The target is a lattice parameter a of 4.061 Å for GaSbTe2Se (R3m), with a tolerance of 0.005 Å. The setting varied is pressure, and each point is calculated with rev-vdW-DF2 in VASP. Only 0, 1, 2 and 4 GPa can be used as settings for the runs.

The first run, at 0 GPa, gives 4.089 Å. The search moves to 1 GPa, because the value is too high and pressure usually shortens the lattice parameters. The result there is 4.063 Å. This meets the target within the tolerance, which ends the search.